### Selecting one of the crystals that contain aluminium by its minimum direct gap

I am looking for a crystal among 8 crystals that contain aluminium whose minimum direct gap is 3.51 eV, give or take 0.10 eV. Each candidate is calculated separately with LDA in VASP 6.6.1. I did not relax the structures in this step. They had been relaxed with r2SCAN beforehand.

I start from the mean atomic mass, which is available for all candidates:

| candidate | mean atomic mass (u) |
|---|---|
| GaAlN2 (P3m1) | 31 |
| AlGa3As3P (Pmm2) | 61 |
| GaAl3As4 (R3m) | 56 |
| Al2O3 (R3m) | 20 |
| AlBAs2 (Cm) | 47 |
| InAlN2 (P3m1) | 42 |
| NbAlO4 (Pbcn) | 31 |
| ScAl5N6 (P3m1) | 22 |

Earlier results for crystals that contain aluminium show that those with a higher mean atomic mass mostly have a smaller minimum direct gap. This relation guides the choice among the candidates.

1. First run: AlGa3As3P, giving 0.84 eV.
2. The value lies below the target, which points to a lower mean atomic mass. The next candidate is GaAlN2, with 31 u, and it yields 2.62 eV.
3. Below the target, so next comes ScAl5N6, whose mean atomic mass is lower at 22 u. It gives 2.91 eV.
4. That is too low, so the next candidate should have a lower mean atomic mass. I chose Al2O3, whose mean atomic mass is 20 u. It gives 4.21 eV.

I am closing this search without a match after four runs. To reach 3.51 eV, the results and the search rule put the required mean atomic mass between 20 u and 22 u, and I have no untried candidate in that interval. The nearest result came from ScAl5N6, with 2.91 eV.